To locate the pressure at which Ta5Ge3Sn3C5 (P3m1) attains a mean nearest-neighbour distance of 2.19 Å within 0.01 Å, we performed rev-vdW-DF2 calculations in VASP 6.6.1 at several settings. Only the settings 0, 2, 4 and 8 GPa are admissible in the runs, which means that the search proceeds over these values alone.

The first run, at 0 GPa, gives 2.23 Å. As the current result is too high and pressure usually brings the atoms closer together, the search continues on the side this indicates, with 4 GPa. That run gives 2.21 Å. A linear estimate based on the two latest runs puts the target near 8.0 GPa. Running at 8 GPa, the nearest available setting, we obtain 2.19 Å. The result therefore agrees with the target of 2.19 Å within the tolerance, and no further runs are needed.